At which biaxial strain in the (001) plane does ZrO2 (I4_1/amd) have a mean nearest-neighbour distance of 2.1085 Å, within 0.0030 Å? Calculations with PBEsol in VASP provide the answer. It is worth keeping in mind that the runs are limited to a fixed set of settings, namely -1.5, 0, +1.5 and +3 %.

We start at -1.5 % and obtain 2.0478 Å. As stretching a crystal usually moves its atoms apart, and the present value is too low, the search moves towards +1.5 %. With this setting we obtain 2.0873 Å. From a straight line through the two latest points, the target should lie near +3.1 %. The closest setting available, +3 %, yields 2.1096 Å. Since this lies within the tolerance, no further runs are needed. In total the search took three runs.